For Si2N2O (Cmc2_1), the aim is to find the biaxial strain in the (010) plane at which the in-plane stress becomes 4.82 GPa, within 1.00 GPa. This was done with PBE, using Quantum ESPRESSO. Keep in mind that we can run it at -3, -1.5, +1.5 and +3 %, and at no other setting.

The first run was at -3 %, with a result of -9.67 GPa. The value so far is too low. Since more stretching needs more tensile stress, the next setting belongs on the side that corrects this, so I tried +1.5 %, which gives 5.04 GPa. This result is close enough to 4.82 GPa, so no further runs are needed. The search took two runs in total.